The aim here is to find the pressure at which PbF2 (fluorite) has a longitudinal speed of sound of 4.26 km/s, give or take 0.03 km/s. Each run uses PET-OMAD-S in UPET. For this, the options are 5, 10, 15 and 20 GPa, with nothing outside that list.

First up is 5 GPa, giving 3.79 km/s. Run one used an extreme setting, and its value was too low. That leaves settings on one side only, and 10 GPa comes next, giving 4.08 km/s. The last two runs, joined by a straight line, suggest about 13.1 GPa. At 15 GPa, the nearest setting on offer, the result is 4.25 km/s. This result is within tolerance, and the search is done.